# Finding the strain along [001] under uniaxial stress that gives GaIn2As2P (Cm) a chosen uniaxial stress

Which strain along [001] under uniaxial stress gives GaIn2As2P (Cm) a uniaxial stress of 0.42 GPa, within 0.09 GPa? To find out, we calculate the uniaxial stress with PBEsol in VASP at several settings. We can carry out runs at -1, -0.5, +0.5 and +1 % and at no other settings.

Our first calculation is made at +1 %. It gives 0.87 GPa. So far the value is too high. Physics gives a clear hint here: more stretching needs more tensile stress. Following that hint, we move to -0.5 % and obtain -0.45 GPa.

Drawing a straight line through the last two results, we expect the target at roughly +0.49 %. We run at +0.5 %, the closest available setting, and obtain 0.44 GPa. The search is finished, since this value is close enough to 0.42 GPa. It took three runs.

The following table summarizes each run described so far, keeping the order in which they were made.

```
strain (%)	uniaxial stress (GPa)
1	0.87
-0.5	-0.45
0.5	0.44
```